This search varies the thickness of a film with (11-20) faces for MgCd3Te2Se2 (P3m1). The target minimum direct gap is 1.366 eV, within 0.050 eV. Each run is a calculation with PBE in VASP. The choice of setting is limited to 4.5, 6.8, 9 and 11.3 Å.

Run 1 is at 6.8 Å. It gives 1.804 eV. Above the target. One point gives no direction. Second run at 11.3 Å: 1.394 eV. This is within the tolerance. The search ends.